The aim is to find the pressure that brings the mean nearest-neighbour distance of BaZrCuO4 (I4mm) to 2.101 Å within 0.001 Å, using MACE-MPA-0 calculations performed in MACE. The available runs are restricted to the settings 0, 2, 4 and 8 GPa.

A first calculation at 0 GPa gives 2.117 Å. As the current value is too high and pressure usually brings the atoms closer together, the search moves to 4 GPa. The result there is 2.101 Å. The value is within the tolerance of the target, so the search stops here, after two runs in total.